To find the biaxial strain in the (001) plane at which Hf2W2N5 (C2/m) has a volume per atom of 11.212 Å³ (within 0.030 Å³), I ran LDA calculations in VASP 6.6.1. We can run the calculations at 0, +1.5, +3 and +4.5 % and at no other setting.

The first run, at +3 %, gives 11.436 Å³. So far the value is too high. The next setting follows from the fact that stretching a crystal usually gives it more volume, which points to +1.5 %. Its result is 11.215 Å³. That is within the tolerance, so the search stops here.